At what strain along [001] under uniaxial stress does the density of Pb8Te3Se3S2 (Pmm2) reach 7.54 g/cm³, within 0.01 g/cm³? We answer this with PBE calculations in VASP. Runs are limited to -1, 0, +1 and +2 %, and no intermediate settings are available.

The initial calculation at +2 % yields 7.49 g/cm³.
Physically, stretching a crystal usually lowers its density. As the value so far is too low, the next run was made with +1 %, which yields 7.54 g/cm³.
This agrees with the target of 7.54 g/cm³ within the tolerance, and the search ends after two runs.